Task for Sn2SeS3 (C2): tune the share of Sn replaced by Ge until the band gap hits 1.956 eV, within 0.020 eV. All runs use PBEsol in the unnamed plane-wave code. The only settings we can calculate are 0, 25, 50, 75 and 100 %.

At 25 % the calculation returns 1.612 eV. That is too low, and one run does not show which way to go. A second run at 50 % gives 1.727 eV. We fit a straight line to the last two runs, which hits the target near 100 %. The run at 100 %, closest to that, gives 1.969 eV. That is within the tolerance. The search takes three runs in total.